**Finding the biaxial strain in the (001) plane at which Si8Ge7C (F-43m) reaches a target mean nearest-neighbour distance**

At which biaxial strain in the (001) plane the mean nearest-neighbour distance of Si8Ge7C (F-43m) comes to 2.249 Å, within 0.001 Å, is settled here by calculations with LDA in CP2K 2026.2. Only the settings -1, 0, +1 and +2 % were available for the runs.

The first run, at 0 %, gives 2.233 Å. It is known that stretching a crystal usually moves its atoms apart. With the present value too low, the next run therefore uses +2 %, which yields 2.249 Å. The search is complete after two runs, since +2 % gives 2.249 Å, which meets the target.